### Search over strain along [010] under uniaxial stress for a target minimum direct gap in Si2GeSnO8 (Pmmm)

Task for Si2GeSnO8 (Pmmm): tune the strain along [010] under uniaxial stress until the minimum direct gap hits 2.36 eV, within 0.01 eV. All runs use PBE in GPAW. We take structures that were relaxed beforehand with PBEsol, not with the method of these calculations. The only settings we can calculate are 0, +0.8, +1.6 and +2.4 %.

The run at +0.8 % gives 2.31 eV.
That is too low, and one run does not show which way to go. A second run at 0 % gives 2.36 eV.
That is within the tolerance. The search takes two runs in total.